We wanted to find the biaxial strain in the (110) plane at which the phonon-limited hole mobility at 300 K in the strained plane of CsAu (CsCl type) came to 309.7 cm²/(V s), within 5.0 cm²/(V s), and answered this with PBEsol calculations in Quantum ESPRESSO. For the mobility, the bands were fitted to HSE06 in VASP, and the electron–phonon couplings come from a GGA in Quantum ESPRESSO. Calculations were limited to the settings 0, +0.8, +1.6 and +2.4 %.

The search started with a run at +2.4 %, which gave 276.9 cm²/(V s). With the first run at the end of the available range and its result too low, every remaining candidate lay on one side. We took +0.8 % next and obtained 347.5 cm²/(V s). The linear estimate from the last two runs was about +1.66 %. The closest setting available was +1.6 %, and it gave 309.6 cm²/(V s). With the result inside the tolerance around the target of 309.7 cm²/(V s), the search finished after three runs.